The aim was to find the pressure at which Si3Ge5 (P3m1) has a volume per atom of 21.977 Å³, to within 0.030 Å³, using MACE-MPA-0 calculations in MACE. The available runs are restricted to 0, 0.5, 1, 1.5 and 2 GPa, and intermediate settings were not computed.

A first calculation at 0 GPa yields 22.199 Å³. Given that pressure lowers the volume per atom, a value that is too high points toward 1 GPa, and the run there gave 21.921 Å³. With the target between the values at 0 GPa and 1 GPa, we tried 0.5 GPa, between the two, which yields 22.057 Å³. Between the neighbouring settings 0.5 GPa and 1 GPa the result crosses the target of 21.977 Å³, but neither lies within the tolerance, so no available setting fits. Of the two, 1 GPa comes closest with 21.921 Å³, and a linear estimate puts the target at about 0.79 GPa.